Using PBEsol in the unnamed code, we look for the strain along [11-20] under uniaxial stress that brings the mean nearest-neighbour distance of LaTiAl4 (P6/mmm) to 2.742 Å, allowing a tolerance of 0.001 Å. It should be kept in mind that the calculations were restricted to 0, +1.5, +3 and +4.5 %.

The first run, at 0 %, gives 2.746 Å. Starting from an end setting, the search obtained a value above the target, so only settings on the opposite side remain under consideration. Of these, +1.5 % is taken next and gives 2.742 Å. The value falls within the tolerance, and the search stops here, having used two runs.